Target: a lattice parameter a of 8.8211 Å ± 0.0300 Å for Cs6ZnCoCl10 (I-42m). Parameter varied: pressure. Method: PBEsol, GPAW. The available settings are limited to 0, 1.5, 3 and 4.5 GPa, and each run uses one of these.

First setting: 0 GPa. Result: 9.1313 Å. At this stage the result is too high, and pressure usually shortens the lattice parameters. Setting 3 GPa is therefore run next. It gives 8.6399 Å. A straight line through the last two runs reaches the target at about 1.9 GPa. The nearest available setting is 1.5 GPa, which gives 8.8296 Å. This is within the tolerance, and the search ends.